## The share of O replaced by S at which LiO (P6_3/mmc) reaches a target density

The density of LiO (P6_3/mmc) is to be brought to 2.13 g/cm³, within 0.02 g/cm³, by adjusting the share of O replaced by S. Each setting is calculated with PBEsol using VASP. Calculations are available only at the following settings: 0, 25, 50, 75 and 100 %.

The first run, at 100 %, gives 2.05 g/cm³. The search proceeds to 50 % and obtains 2.13 g/cm³. This follows from the first run, made at the edge of the range, having returned too low a value, which left only one side to explore. That is close enough to 2.13 g/cm³, and no further runs are made. In total two runs were needed.